Goal: which of 8 films that contain scandium has a band gap of 0.302 eV, within 0.060 eV? Band gap calculated one candidate at a time, with PBEsol in VASP 6.6.1.

Each candidate already has a calculated mean nearest-neighbour distance. The values are below.

```
candidate         crystal structure                     film  mean nearest-neighbour distance (Å)
ScGaIn2N4(11-20)                  –   7 Å, Ga at the surface                                1.970
Sc4AlInN6(010)                 C2/m                   14.1 Å                                2.109
Mg2Sc(10-10)               P6_3/mmc                    8.3 Å                                3.134
ScGaHgO4(11-20)                 R3m                    8.3 Å                                1.984
YScC(11-20)                       –   7 Å, Sc at the surface                                2.195
LiSc2Pt(110)                Heusler                    4.6 Å                                2.676
Sc2GaInO6(10-10)              P-3m1                    5.8 Å                                1.992
Th3Sc2N5(001)                     –  13 Å, Sc at the surface                                2.254
```

For films that contain scandium, a larger mean nearest-neighbour distance mostly goes with a smaller band gap. That is from earlier results. We use it to pick the next candidate. Started with Sc4AlInN6(010). Got 0.507 eV. Over target, so larger mean nearest-neighbour distance next. Candidate Th3Sc2N5(001), mean nearest-neighbour distance 2.254 Å. Result: 0.000 eV. Linear estimate for mean nearest-neighbour distance: 2.168 Å. YScC(11-20) is closest among those left, with 2.195 Å. Value 0.000 eV. Result: none. Wanted a crystal with a mean nearest-neighbour distance between 2.109 Å and 2.195 Å. This follows from the results so far and the rule that guided the search. No remaining candidate has a value there. Sc4AlInN6(010) was nearest, at 0.507 eV.